For GaIn3Se4 (single layer), the biaxial strain in its plane giving a mean nearest-neighbour distance of 2.5577 Å within 0.0020 Å is located with PBEsol calculations in VASP. Only 0, +1, +2 and +4 % are supported as settings for new runs.

Starting at +1 %, the result is 2.5530 Å. It is known that stretching a crystal usually moves its atoms apart. With the current value too low, +4 % was therefore chosen next, and 2.5786 Å was obtained. The linear estimate based on the last two runs is +1.6 %. Taking the nearest available setting, +2 %, yields 2.5615 Å. The search ends without a match. The results for +1 % and +2 %, which are adjacent settings, bracket 2.5577 Å, yet both fall outside the tolerance. +2 % comes closest, at 2.5615 Å. Linear interpolation places the target at roughly +1.6 %.